We look for the biaxial strain in the (100) plane that brings the volume per atom of GeSnSe2 (Cmc2_1) to 26.23 Å³, within 0.08 Å³, using rev-vdW-DF2 calculations in Quantum ESPRESSO 7.5. Runs are possible only at the following settings: 0, +0.8, +1.6 and +2.4 %.

A first run at 0 % yields 25.68 Å³. +1.6 % is chosen next, because the value is too low and stretching a crystal usually gives it more volume. It gives 26.46 Å³. The last two runs give a linear estimate of about +1.13 %. At +0.8 %, the nearest available setting, the result is 26.06 Å³. The search ends without a match. Between +0.8 % and +1.6 % the result passes through 26.23 Å³, but neither run falls within the tolerance. +0.8 % comes closest with 26.06 Å³, and a straight line between the two results suggests about +1.14 %.